**Finding the pressure that gives RuMoN2 (R-3m) a chosen density**

The question is which pressure brings the density of RuMoN2 (R-3m) to 9.82 g/cm³, within 0.01 g/cm³. Runs with LDA in SIESTA are used to find it. Each calculation must use one of the settings 0, 2, 4, 6 and 8 GPa. Settings outside this list are not available.

The first run, at 6 GPa, gives 9.92 g/cm³.

The value obtained so far was too high. It is known that pressure raises the density. The next run therefore used 4 GPa, on the side this points to. It gave 9.87 g/cm³.

A linear estimate from the last two results points to about 2.0 GPa. The run at 2 GPa, the closest available setting, gives 9.82 g/cm³.

The result meets the target of 9.82 g/cm³ within the tolerance. No further run is needed, and the search ends after three runs.